Calculations with rev-vdW-DF2 in VASP 6.6.1 are used to find the biaxial strain in the (0001) plane that brings the density of Mo2TeSe3 (P3m1) to 7.214 g/cm³, within 0.010 g/cm³. Calculations can be done at -0.8, 0, +0.8 and +1.6 % and at no other setting.

At 0 %, the first run gives 7.121 g/cm³.

It is known that stretching a crystal usually lowers its density. With the current value too low, the search continues at -0.8 %, which yields 7.207 g/cm³. The search ends here, after two runs: -0.8 % gives 7.207 g/cm³, close enough to 7.214 g/cm³.